**Which of the films that contain carbon has the wanted density of states near the Fermi level**

We search 9 films that contain carbon for a density of states near the Fermi level of 0.40 states/eV per atom, within 0.01 states/eV per atom, calculating one candidate at a time with LDA in VASP 6.6.1. Earlier calculations give the mean nearest-neighbour distance of each candidate:

| candidate | crystal structure | film | mean nearest-neighbour distance (Å) |
|---|---|---|---|
| HfTiC2(11-20) | R-3m | 4.7 Å | 2.14 |
| Hf2CN(10-10) | P-3m1 | 10.9 Å | 2.21 |
| TaVC2(10-10) | R-3m | 3.5 Å | 2.02 |
| Ta2VCN2(010) | Amm2 | 17.8 Å | 1.96 |
| TaMoC2(11-20) | P-6m2 | 7.3 Å | 2.09 |
| TaNb2CN2(010) | Immm | 4.4 Å | 2.14 |
| HfC(110) | rock salt | 9.7 Å | 2.20 |
| Zr6CN5(100) | C2/m | 14.5 Å | 2.22 |
| NbC(001) | rock salt | 8.9 Å | 2.12 |

Among films that contain carbon, a larger mean nearest-neighbour distance has mostly gone with a lower density of states near the Fermi level in earlier results, and the search uses this.

For HfC(110), calculated first, the result is 0.32 states/eV per atom.

Too low. The next candidate should have a smaller mean nearest-neighbour distance, so we take NbC(001) (2.12 Å). Its result is 0.39 states/eV per atom.

Its value matches the target of 0.40 states/eV per atom within the tolerance, so this is the crystal the search looked for.